Selecting from films that contain mercury by ionisation energy

This search covers 13 films that contain mercury and targets an ionisation energy of 4.89 eV within 0.04 eV. The ionisation energy is calculated for each candidate in turn, with PBEsol in GPAW. Earlier calculations give the band gap of each candidate, listed below.

```
candidate,crystal structure,film,band gap (eV)
Mg5Zn3Hg2O10(11-20),–,"8 Å, Hg at the surface",1.7
Cd3HgGe4N8(010),–,"14 Å, Hg at the surface",1.0
Zn2HgSeS2(100),Imm2,3.9 Å,2.0
Be2CdHgS4(11-20),P3m1,7.5 Å,1.8
CdHgS2(11-20),–,"8 Å, S at the surface",1.4
Hg6Te5Se(010),Cm,13.7 Å,0.3
Hg2P3Cl(001),C2/c,3.7 Å,1.9
Zn3HgS4(010),Cm,9.6 Å,1.8
Hg3Te2Se(11-20),P3m1,9.1 Å,0.6
MnHgTeSe(11-20),P3m1,4.4 Å,0.6
ZnCdHgTe3(010),Imm2,6.7 Å,1.2
MgHgSe2(11-20),R3m,6.4 Å,1.4
CdHg2Te3(010),Imm2,20.7 Å,0.4
```

Since earlier results for films that contain mercury mostly pair a larger band gap with a higher ionisation energy, we choose candidates accordingly.

Starting with Mg5Zn3Hg2O10(11-20), we obtain an ionisation energy of 4.98 eV. To bring the value down, the search moves to a smaller band gap and takes CdHgS2(11-20) (1.4 eV), which gives 5.92 eV. The result for CdHgS2(11-20) moved away from the target, against the rule of thumb, so the band gap is not all that counts. We continue the search. To bring the value down, the search moves to a smaller band gap and takes Hg6Te5Se(010) (0.3 eV), which gives 4.89 eV. That matches the target of 4.89 eV, so this is the crystal sought.